Here it is shown how the pressure can be found at which the volume per atom of Rh5B4 (P6_3/mmc) equals 10.35 Å³ to within 0.04 Å³. Each run is a calculation with PET-OMat-S in UPET. The choice of settings is limited, since a run can be set up only at 0, 5, 10, 15 and 20 GPa.

First, the calculation is run at 0 GPa, giving 10.92 Å³. The result obtained so far is too high. This can be corrected by using the fact that pressure lowers the volume per atom. On that basis 5 GPa is chosen, giving 10.71 Å³. A straight line through the last two runs reaches the target at about 13.6 GPa. The nearest setting available is 15 GPa, where 10.36 Å³ is obtained. With 10.36 Å³ at 15 GPa, the target of 10.35 Å³ is met, after three runs in total.